### Finding a match in minimum direct gap among crystals that contain yttrium

Here's a search through 9 crystals that contain yttrium for a minimum direct gap of 0.80 eV (tolerance 0.10 eV). Each minimum direct gap is a PBE calculation in CP2K, done one candidate at a time.

Here is the formation energy for each candidate, taken from earlier calculations:

\begin{tabular}{lr}
\hline
candidate & formation energy (eV/atom) \\
\hline
YN (P6\_3/mmc) & -1.70 \\
Cs2YAuCl6 (Fm-3m) & -1.80 \\
YTi2TaO8 (I-4m2) & -3.04 \\
YTaO4 (I4\_1md) & -3.22 \\
Y2ScInN4 (R-3m) & -1.29 \\
YTaO4 (Pmn2\_1) & -3.17 \\
YTaPb2S6 (C2/m) & -1.00 \\
Y2Ti2O7 (C2/m) & -3.35 \\
YZnGaO4 (R3m) & -2.33 \\
\hline
\end{tabular}

What helps here is that, in earlier results for crystals that contain yttrium, a higher formation energy has mostly come with a smaller minimum direct gap. So the formation energy can guide which one to check. Starting with YTi2TaO8, the calculated minimum direct gap is 2.67 eV. That's above the target. Next is YN, whose formation energy is higher at -1.70 eV/atom, and it gives 0.97 eV. Too high. Moving to a higher formation energy, the next candidate is Y2ScInN4 (-1.29 eV/atom), which gives 1.52 eV. Y2ScInN4 went in the opposite direction to what the formation energy suggested, so the formation energy is only a rough guide. Since the result is above the target, I picked a crystal with a higher formation energy, YTaPb2S6 with -1.00 eV/atom, and got 0.80 eV. It's within the tolerance, so this is the one. Total: four runs.